Identifying, among crystals that contain nitrogen, a crystal with the required Young's modulus

There are 12 crystals that contain nitrogen to choose from, and the aim is a Young's modulus of 187.84 GPa, within 10.00 GPa. Each candidate's Young's modulus is computed separately at the optB88-vdW level in SIESTA.

Earlier calculations give the volume per atom of each candidate, as listed in the table below.

```
candidate  structure  volume per atom (Å³)
TiN        rock salt                   9.6
Al4PN3            Cm                  13.0
La2PN         P4/mmm                  23.6
TiTaN2          Imm2                  10.4
ZnGeN2          R-3m                  10.0
ZrTiN2        P4/mmm                  11.1
ScAlInN3        P3m1                  11.1
ZrN        rock salt                  12.2
HfN        rock salt                  11.7
Y2PN          P4/mmm                  19.0
Li2PbAsN      P4/mmm                  17.1
InAlN2         P-4m2                  13.3
```

Among crystals that contain nitrogen, a larger volume per atom has generally gone together with a lower Young's modulus in earlier results. The search makes use of this.

First in line is TiN, with a calculated Young's modulus of 469.35 GPa. The next candidate, Y2PN, has a larger volume per atom, namely 19.0 Å³, since the last result was too high. Its value is 196.99 GPa. As the value lies within the tolerance of the target, this crystal is the one sought, found after two runs.